This section follows a search for the strain along [010] under uniaxial stress that brings the mean nearest-neighbour distance of LaHfNO2 (I2_12_12_1) to 2.1583 Å, with a tolerance of 0.0010 Å, based on PBEsol runs in the unnamed plane-wave code. Runs are available at -2, -1, 0, +1 and +2 % and at no other settings, which means the setting in question can only be one of these.

The search begins at -2 %, where the result is 2.1523 Å.

It is known that stretching a crystal usually moves its atoms apart. With the current value too low, this pointed the search toward -1 %, and the run there gave 2.1582 Å.

The result is within the tolerance of the target, which concludes the search.